The question to be answered is at which biaxial strain in the (10-10) plane the density of Ga2InBi3 (P3m1) reaches 7.167 g/cm³, within 0.009 g/cm³. It is answered by calculations with PET-OMAD-S in UPET 0.3.1. The settings at which a calculation may be performed are restricted to 0, +0.75, +1.5 and +2.25 %.

The first run, at 0 %, gives 7.229 g/cm³. The next setting is fixed by the observation that stretching a crystal usually lowers its density. As the present value is too high, the run is made at +1.5 %. It gives 7.115 g/cm³. If the last two points are joined by a straight line, the target is met at roughly +0.82 %. At +0.75 %, the nearest setting that can be used, the result is 7.173 g/cm³. This value is accepted, as it lies within the tolerance of the target.